The mean nearest-neighbour distance of Co2Pd (CdI2 type) depends on the strain along [0001] under uniaxial stress. Which strain along [0001] under uniaxial stress gives 2.5123 Å, within 0.0020 Å? MEAM calculations in LAMMPS are used to find out. Runs are available only at -1.5, -0.75, 0, +0.75 and +1.5 %.

The search starts at 0 %. The result is 2.5244 Å. Current value: too high. It is known that stretching a crystal usually moves its atoms apart. That points to -1.5 %, which gives 2.5016 Å. By a straight line through the last two results, the target lies near -0.80 %. So the next run is at -0.75 %. It gives 2.5128 Å. That is close enough to 2.5123 Å. Search done after three runs.

The runs above are collected in the following table, oldest first.

| strain (%) | mean nearest-neighbour distance (Å) |
|---|---|
| 0 | 2.5244 |
| -1.5 | 2.5016 |
| -0.75 | 2.5128 |